# The band gap of NbCl4 (C2/m) as a function of share of Cl replaced by Br

Target: a band gap of 1.753 eV for NbCl4 (C2/m), within 0.002 eV. Setting: share of Cl replaced by Br. Method: HSE06+D3(BJ)-ATM in the unnamed plane-wave code. Structural relaxation was done separately, with PBE+D3(BJ). Calculations are available only at 0, 37.5, 62.5, 87.5 and 100 %.

The first run, at 0 %, gives 2.036 eV. The search began at an end of the available settings. That result exceeds the target. The next candidate is 62.5 %, on the only side left. It yields 1.785 eV.

The change was in the right direction but too small. We go further, to 87.5 %, and obtain 1.754 eV. The target is reached within the tolerance. In total, three runs were made.

A full list of the runs, in order, is given below.

| share replaced (%) | band gap (eV) |
|---|---|
| 0 | 2.036 |
| 62.5 | 1.785 |
| 87.5 | 1.754 |